Here is our question. At which strain along [100] under uniaxial stress does the volume per atom of VPt (Pmma) reach 14.298 Å³, within 0.010 Å³? We answer it with MEAM calculations in LAMMPS 22 Jul 2025. Keep in mind that only a few settings are available. They are 0, +1.2, +2.4 and +3.6 %.

Our starting point is 0 %. There the calculation gives 14.040 Å³. The current value is too low. Here the physics helps, since stretching a crystal usually gives it more volume. The next setting is therefore +1.2 %. It gives 14.129 Å³. A straight line through the two latest points crosses the target at roughly +3.5 %. So we go to +3.6 %, the nearest setting. This gives 14.292 Å³. This result is within the tolerance. No more runs are needed.